**Which thickness of a film with (110) faces gives BAs (zinc blende) the wanted mean nearest-neighbour distance**

Finding the thickness of a film with (110) faces at which the mean nearest-neighbour distance of BAs (zinc blende) is 2.041 Å, within 0.001 Å, took several PBEsol calculations in GPAW, which I describe below. Bear in mind that the calculations can be set up at 6.7, 11.8, 16.9 and 21.9 Å and at no other settings.

At 16.9 Å, the first calculation came out at 2.049 Å.
It was too high, and without a second point I had no idea which way to go, so I ran 11.8 Å as well, giving 2.041 Å.
Since this lies within the tolerance, the search was complete after two runs.